### Biaxial strain in the (0001) plane as a means to set the maximum zone-centre phonon frequency without LO shift of HgCdTe2 (P3m1)

At which biaxial strain in the (0001) plane does the maximum zone-centre phonon frequency without LO shift of HgCdTe2 (P3m1) reach 139.3 cm⁻¹, within 0.5 cm⁻¹? We answer this with PBEsol calculations in VASP 6.6.1. The accessible settings are restricted to -2, -1, 0, +1 and +2 %.

A first calculation at −1 % yields 146.6 cm⁻¹.
The result lies above the target. To find the direction, we calculate at −2 % and obtain 149.4 cm⁻¹.
The linear estimate is about +1.6 %. Its nearest available setting, +2 %, returns 139.5 cm⁻¹.
The result lies within tolerance, so the search stops after three runs.